Question: which of 10 crystals that contain indium reaches a density of states near the Fermi level of 0.477 states/eV per atom, within 0.020 states/eV per atom? Candidates are taken one by one and calculated with vdW-DF-cx in VASP.

From previous calculations, the volumes per atom of the candidates are:

| candidate | structure | volume per atom (Å³) |
|---|---|---|
| In2PN | P-3m1 | 16.672 |
| In2Cu | I4/mcm | 19.398 |
| In2AuSn | P-6m2 | 23.928 |
| Lu2MgIn | Heusler | 24.024 |
| InCu4Sn | F-43m | 15.037 |
| BaMn2In2 | I4/mmm | 25.020 |
| Hf2InC | P6_3/mmc | 17.294 |
| GaInSe2 | P4/mmm | 22.777 |
| Hf2InC | R3m | 17.302 |
| InNi2Sn | Heusler | 15.279 |

Earlier results for crystals that contain indium show that those with a larger volume per atom mostly have a higher density of states near the Fermi level. This guides the choice of the next candidate.

First calculated: InNi2Sn, giving 0.319 states/eV per atom. Since the value lies below the target, we take In2Cu, whose volume per atom is larger at 19.398 Å³. Its result is 0.384 states/eV per atom. Through the last two results a straight line suggests a volume per atom near 25.291 Å³. BaMn2In2, at 25.020 Å³, is the nearest of the remaining candidates and gives 1.100 states/eV per atom. That is above the target, so the next candidate has a smaller volume per atom: In2AuSn, at 23.928 Å³. It gives 0.405 states/eV per atom. A linear estimate through the last two points gives a volume per atom of about 24.041 Å³. The remaining crystal closest to that is Lu2MgIn, at 24.024 Å³. It comes out at 0.680 states/eV per atom. No crystal was found. Over five runs, the results narrowed the expected volume per atom to the range from 23.928 Å³ to 24.024 Å³, and the rule used for the search points to the same range. None of the remaining candidates has a volume per atom there. In2AuSn came closest, with 0.405 states/eV per atom.